### Search over share of N replaced by C for a target lattice parameter c in TaNbN2 (P-6m2)

Using PET-OMat-S in UPET, the share of N replaced by C is varied until the lattice parameter c of TaNbN2 (P-6m2) lies within 0.0100 Å of 5.4648 Å. Runs are possible at 0, 25, 50, 75 and 100 % only, so the answer has to be one of these settings.

A first run is made at 100 % and gives 5.3833 Å. With the first setting already at the limit of the range and its result too low, every remaining candidate lies on one side. Next in line is 75 %, with a result of 5.4630 Å. With this value inside the tolerance, the search stops after two runs.